For Sn2H2O (C2/m), we searched for the biaxial strain in the (010) plane at which the strain normal to the plane equals 0.346 % to within 0.020 %, using rev-vdW-DF2 as implemented in VASP. The setting can take only the values -1.5, -0.75, +0.75 and +1.5 %, and no other values were available for the calculations.

At +1.5 %, the first calculation yields -0.086 %. At this point the value is too low. It is known that a crystal that is stretched in a plane usually gets thinner across it. Following this, we chose +0.75 %, which gives -0.051 %. The last step helped but was not large enough. A run further on, at -0.75 %, gives 0.184 %. Fitting a straight line to the last two points gives an estimate of about -1.78 %. The next run is at the nearest available setting, -1.5 %, and gives 0.348 %. This is within the tolerance of the target, and the search ends here.